To find which of 8 crystals with the fluorite structure reaches a density of states near the Fermi level of 1.182 states/eV per atom within 0.040 states/eV per atom, we ran PBE+SOC calculations in FLEUR MaX-R8.1, one candidate at a time. We did not relax the structures again. They had been relaxed earlier with PBEsol. The candidates and their already known mean atomic masses were as follows.

| candidate | mean atomic mass (u) |
|---|---|
| LaH2 | 47.0 |
| PtSn2 | 144.2 |
| IrSn2 | 143.2 |
| CoSi2 | 38.4 |
| NiMo2 | 83.5 |
| NiW2 | 142.1 |
| NiSi2 | 38.3 |
| RuSi2 | 52.4 |

Among crystals with the fluorite structure, a higher mean atomic mass had mostly gone with a higher density of states near the Fermi level in earlier results, and we chose candidates accordingly.

We started with CoSi2, which gave 0.341 states/eV per atom.

Since the result was too low, we chose NiW2, with a higher mean atomic mass (142.1 u). Its result was 1.201 states/eV per atom.

The result was within the tolerance, and the search ended with this crystal.